Which of 13 chlorine-doped crystals has a change in volume per atom of 3.66 %, to within 0.20 %? I answer it with PBE in the unnamed plane-wave code, one candidate after another. The table below lists the distance to the site's neighbours of each candidate from earlier calculations.

| candidate | crystal structure | defect | mean distance to neighbours (Å) |
|---|---|---|---|
| LaHf2AgO6 | Pmn2_1 | Cl-doped, cell of 40 atoms | 2.56 |
| ZnSiO3 | C2/m | Cl-doped, cell of 30 atoms | 2.36 |
| Sc2GaInO6 | Cm | Cl-doped, cell of 30 atoms | 2.23 |
| Ge4Te3S | Cm | Cl-doped, cell of 32 atoms | 2.87 |
| Zr2SnC | P6_3/mmc | Cl-doped, cell of 32 atoms | 2.50 |
| CoPdO2 | R-3m | Cl-doped, cell of 28 atoms | 2.13 |
| LiF | rock salt | Cl-doped, cell of 54 atoms | 2.26 |
| MgZn3O4 | I222 | Cl-doped, −1.5% biaxial strain in the (100) plane, cell of 32 atoms | 2.40 |
| ZrHf3O8 | P2/m | Cl-doped, cell of 24 atoms | 2.55 |
| Zr5C2N3 | R-3m | Cl-doped, cell of 40 atoms | 2.52 |
| Ba2SrHf3O9 | Cmmm | Cl-doped, cell of 30 atoms | 2.51 |
| TiV3O8 | Cmmm | Cl-doped, cell of 24 atoms | 2.41 |
| NaBiS2 | R-3m | Cl-doped, cell of 28 atoms | 3.03 |

I let earlier results for chlorine-doped crystals guide the choice. In those, the change in volume per atom is mostly smaller where the distance to the site's neighbours is larger. The first candidate is Cl-doped NaBiS2, with a change in volume per atom of 2.06 %. Since the result lies below the target, I pick Cl-doped Ge4Te3S, whose distance to the site's neighbours is smaller at 2.87 Å. It gives 0.34 %. Cl-doped Ge4Te3S goes the wrong way, contrary to the rule of thumb. The distance to the site's neighbours alone does not decide the result. Since the result lies below the target, I pick Cl-doped Zr5C2N3, whose distance to the site's neighbours is smaller at 2.52 Å. It gives 1.84 %. That is too low, so I take a crystal with a smaller distance to the site's neighbours next: Cl-doped ZnSiO3, whose distance to the site's neighbours is 2.36 Å. It gives 5.10 %. The linear estimate from the last two results points to a distance to the site's neighbours of about 2.43 Å. Cl-doped TiV3O8 is nearest among those left, with 2.41 Å, and comes out at 8.21 %. With Cl-doped TiV3O8, the result gets worse instead of better, so the distance to the site's neighbours does not settle everything. Since the result lies above the target, I pick Cl-doped Ba2SrHf3O9, whose distance to the site's neighbours is larger at 2.51 Å. It gives 3.68 %. This meets the target 3.66 % within the tolerance, and the search ends with this crystal.